### Finding a wanted surface energy among films that contain strontium

The search covers 13 films that contain strontium. The goal is a surface energy of 0.719 J/m² within 0.030 J/m², calculated for each candidate in turn with PBE in CP2K 2026.2. The table below lists the mean nearest-neighbour distance of each candidate, taken from earlier calculations.

```
candidate,crystal structure,film,mean nearest-neighbour distance (Å)
SrTe(110),rock salt,18.7 Å,3.2870
SrNi2As2(101),I4/mmm,11.6 Å,2.4964
SrSnO3(001),Pnma,11.6 Å,2.1629
SrBrF(100),P4/nmm,8.3 Å,2.6895
Sr2ZnWO6(010),P2_1/c,5.6 Å,1.9461
SrAgSeF(100),P4/nmm,10.5 Å,2.5728
SrNi2Ge2(100),I4/mmm,6.3 Å,2.5060
BaSrF4(11-20),R-3m,8.6 Å,2.5197
SrSiN2(010),P2_1/c,3.6 Å,1.8594
SrAlGe(11-20),P-6m2,4.3 Å,2.7617
SrO(001),rock salt,7.8 Å,2.5563
SrTiO3(100),I4/mcm,11.0 Å,2.0052
SrRuO3(001),Pnma,8.3 Å,2.0587
```

Past results for films that contain strontium guide the search. In these crystals a larger mean nearest-neighbour distance mostly means a lower surface energy.

The search begins with Sr2ZnWO6(010). The calculation yields a surface energy of 0.797 J/m². Too high, so you choose SrRuO3(001), whose mean nearest-neighbour distance is larger at 2.0587 Å. The calculation gives 1.063 J/m². The rule of thumb fails for SrRuO3(001), whose result lies further from the target. Other factors besides the mean nearest-neighbour distance matter, and the search continues. To bring the value down, you take SrAgSeF(100), with a larger mean nearest-neighbour distance (2.5728 Å), and obtain 0.624 J/m². Joining the last two results by a straight line, you expect the target at a mean nearest-neighbour distance of about 2.4615 Å. You pick SrNi2As2(101), at 2.4964 Å, and get 0.720 J/m². That matches the target of 0.719 J/m², and the search ends after four runs.